Target: a minimum direct gap of 2.927 eV, give or take 0.070 eV. Candidates: 11 crystals of space group Amm2 that contain oxygen. Method: revPBE in SIESTA 5.4.2, one crystal per run.

Here is the mean nearest-neighbour distance of each candidate, known from earlier calculations:

| candidate | mean nearest-neighbour distance (Å) |
|---|---|
| BaCaZr2O6 | 2.17 |
| WMoO6 | 1.80 |
| BaTiO3 | 2.07 |
| BaCaHf2O6 | 2.18 |
| Ba2ZrTiO6 | 2.15 |
| Ba2TiSnO6 | 2.15 |
| La2YScO6 | 2.22 |
| KNbO3 | 2.08 |
| La2YAlO6 | 2.15 |
| KLaHf2O6 | 2.21 |
| RbLiTa2O6 | 2.03 |

Earlier results for crystals of space group Amm2 that contain oxygen show that those with a larger mean nearest-neighbour distance mostly have a larger minimum direct gap. That guides the choice here. The first run, for BaCaZr2O6, gives 3.534 eV. Too high. So next a crystal with a smaller mean nearest-neighbour distance: BaTiO3, whose mean nearest-neighbour distance is 2.07 Å. It gives 3.082 eV. A straight line through the last two results puts the target at a mean nearest-neighbour distance of about 2.04 Å. Of the candidates left, RbLiTa2O6 comes nearest, at 2.03 Å, and gives 2.935 eV. So this is the crystal we were looking for.